The question is at which pressure the width of the top valence band of Si (diamond) reaches 3.90 eV, to within 0.02 eV. Calculations with the unnamed code at the PBE level are used to answer it. Calculations are, however, available only at -2, -1, 0, 0.3, 0.7, 1.5, 3, 5, 7.5 and 10 GPa, so the answer must be drawn from these settings alone.

A first calculation at 0 GPa produces 3.76 eV. The value falls short of the target. Since one run alone does not reveal the direction of change, a further calculation is performed at -1 GPa, yielding 3.71 eV. Taking the last two results to lie on a straight line gives an estimate of about 2.80 GPa, and the run is made at the nearest available setting, 3 GPa. It gives 3.89 eV. With the target met to within the tolerance, nothing further is required.